# Which of the point defects in crystals that contain indium has the wanted maximum gap near the Fermi level

r2SCAN calculations in the unnamed code are run one candidate at a time to find which of 9 point defects in crystals that contain indium has a maximum gap near the Fermi level of 0.50 eV, within 0.08 eV. Values of the distance to the site's neighbours from earlier calculations are collected below for all candidates.

| candidate | crystal structure | defect | mean distance to neighbours (Å) |
|---|---|---|---|
| InAgS2 | I-42d | Pb-doped, cell of 32 atoms | 2.69 |
| La2ScInO6 | P2_1/c | Sn-doped, cell of 40 atoms | 2.16 |
| InP | zinc blende | Lu-doped, cell of 32 atoms | 2.64 |
| LiInSe2 | I4_1/amd | Te-doped, cell of 32 atoms | 2.93 |
| InSb | zinc blende | Mo-doped, cell of 32 atoms | 2.66 |
| GaIn2AsP2 | Cm | Pb-doped, cell of 36 atoms | 2.72 |
| AlGaInSb3 | Cm | Se-doped, cell of 36 atoms | 2.70 |
| Ga7InP8 | I-4m2 | As-doped, cell of 32 atoms | 2.45 |
| KInP2S7 | C2 | Si-doped, cell of 33 atoms | 2.13 |

Among point defects in crystals that contain indium, a larger distance to the site's neighbours has mostly gone with a smaller maximum gap near the Fermi level in earlier results. The search uses this as a guide.

The first candidate is Sn-doped La2ScInO6, with a maximum gap near the Fermi level of 3.72 eV. Too high. Next comes Te-doped LiInSe2, whose distance to the site's neighbours is larger at 2.93 Å, and it gives 0.52 eV. This is within the tolerance of the target, so this crystal is the one sought.